MgWS4 (P2/c): setting the density through the choice of biaxial strain in the (100) plane

I searched for the biaxial strain in the (100) plane that gives MgWS4 (P2/c) a density of 4.767 g/cm³, accepting a deviation of 0.010 g/cm³. All runs used HSE06 with the unnamed plane-wave code. Please keep in mind that only -4.5, -3, -1.5 and 0 % can be computed. Intermediate settings are not accessible.

At 0 %, the calculation gives 4.559 g/cm³. At this point the result is too low. It is known that stretching a crystal usually lowers its density, so the search moves to -3 %. This gives 4.692 g/cm³. Linearly, the target would be reached at about -4.7 %. The nearest setting available is -4.5 %, and it yields 4.762 g/cm³. This lies within the tolerance, so the search ends here.

Below is a summary of every run mentioned above, listed in the order in which it was made.

| strain (%) | density (g/cm³) |
|---|---|
| 0 | 4.559 |
| -3 | 4.692 |
| -4.5 | 4.762 |